At which biaxial strain in the (001) plane does the volume per atom of GaBP2 (P-4m2) reach 15.247 Å³, within 0.030 Å³? We answer this with PBEsol calculations in the unnamed code. Runs are only possible at the settings -3, -2, -1 and 0 %.

At 0 %, the calculation gives 15.472 Å³. Stretching a crystal usually gives it more volume. With the value so far too high, the search continues at −1 %, which yields 15.261 Å³. This is within the tolerance, so the search ends.